The aim is to find the share of P replaced by Sb at which BP (zinc blende) has a mean nearest-neighbour distance of 2.1733 Å (tolerance 0.0300 Å). Calculations were run with PBE+D4 in CP2K 2026.2. The available settings are limited to 0, 25, 50, 75 and 100 %.

The search begins at 25 %, which yields 2.0081 Å. Being too low, the first result leaves the direction open. A second run at 50 % returns 2.0599 Å. The direction was correct but the step too short. A run at 75 % returns 2.1030 Å. That moved towards the target without reaching it. Going further, to 100 %, yields 2.2666 Å. Between the neighbouring settings 75 % and 100 % the result passes through 2.1733 Å, but no available setting lands within the tolerance. The best is 75 %, which gave 2.1030 Å. By linear interpolation the target would be reached at about 86 %.